For NbTe2 (CdI2 type) I wanted the share of Te replaced by S at which the mean nearest-neighbour distance reaches 2.68 Å, within 0.02 Å. I searched for it with rev-vdW-DF2 calculations in VASP 6.6.1. The settings are limited to 0, 12.5, 50, 87.5 and 100 %, so any run has to use one of them.

I started at 50 %, which gave 2.59 Å. The result lies below the target, but one run says nothing about the direction, so I added a run at 0 %. That gave 2.81 Å. Following a straight line through the last two runs leads to about 30 %. The nearest available setting, 12.5 %, gave 2.68 Å. Since this lies within the tolerance, no further runs were needed. The search took three runs in total.

I collect all the runs from this section in the following table, in the order in which they were made.

```json
[
  {"share replaced (%)": 50, "mean nearest-neighbour distance (Å)": 2.59},
  {"share replaced (%)": 0, "mean nearest-neighbour distance (Å)": 2.81},
  {"share replaced (%)": 12.5, "mean nearest-neighbour distance (Å)": 2.68}
]
```